The aim here is to find the strain along [001] under uniaxial stress that gives AlGaCu2Se4 (I-4) a volume per atom of 22.52 Å³, within 0.01 Å³. All runs use PBE, in GPAW. The calculations cover only the settings -1.5, -1, -0.5 and 0 %.

Starting at 0 %, the value is 22.58 Å³.

So far the value is too high. It is known that stretching a crystal usually gives it more volume. The search therefore moves to -1 %, which gives 22.52 Å³. This is within the tolerance. The search ends here.